For IrMo (Pmma), the thickness of a film with (100) faces is sought at which the work function equals 4.788 eV within a tolerance of 0.007 eV. The calculations are done with PBE in GPAW. Calculations can be carried out only at the following settings: 6.7, 8.9, 11.1 and 13.4 Å.

The initial calculation at 6.7 Å yields 4.895 eV. The first run, at the extreme setting, gave a value that was too high, which leaves only one direction open. The run at 8.9 Å comes next and yields 4.822 eV. The last step went in the right direction but not far enough, so the next run is made further on, at 11.1 Å. It gives 4.787 eV. This is within the tolerance, and the search ends here.